Which strain along [010] under uniaxial stress gives WMoSe2S2 (Cm) the wanted electronic permittivity

Finding the strain along [010] under uniaxial stress at which the electronic permittivity of WMoSe2S2 (Cm) is 13.125, within 0.009, took several PBE+D3(BJ) calculations in VASP, which I describe below. Runs are possible only at -0.8, 0, +0.8 and +1.6 %, so that is the set of settings to choose from.

The first run, at +0.8 %, gave 13.205.
It was too high, and without a second point I had no idea which way to go, so I ran 0 % as well, giving 13.146.
The value moved toward the target without reaching it, so the next run was at -0.8 %, further in the same direction, and came out at 13.099.
The search ended without a match. The target of 13.125 lies between the results for the neighbouring settings -0.8 % and 0 %, but neither comes within the tolerance. 0 % is the closer one, giving 13.146. Interpolating linearly between the two, the target would be reached at about -0.36 %.